**The lattice parameter c of Zr3HfO8 (Pmmm) as a function of pressure**

At what pressure would the lattice parameter c of Zr3HfO8 (Pmmm) reach 7.2112 Å, within 0.0040 Å? Calculations with optB88-vdW in SIESTA were used to find out. Only a fixed set of settings was available for the simulations: 0, 3, 6 and 9 GPa.

The search began at 0 GPa, which gave 7.2368 Å. The value so far was too high. Since pressure usually shortens the lattice parameters, the next run used 6 GPa, which gave 7.1818 Å. A straight line through the last two runs reached the target at about 2.8 GPa. The nearest available setting was 3 GPa, which gave 7.2095 Å. The value was within the tolerance of the target, which ended the search after three runs.

Each run mentioned above is listed here in the order in which it was done.

```
pressure (GPa)   c (Å)
0               7.2368
6               7.1818
3               7.2095
```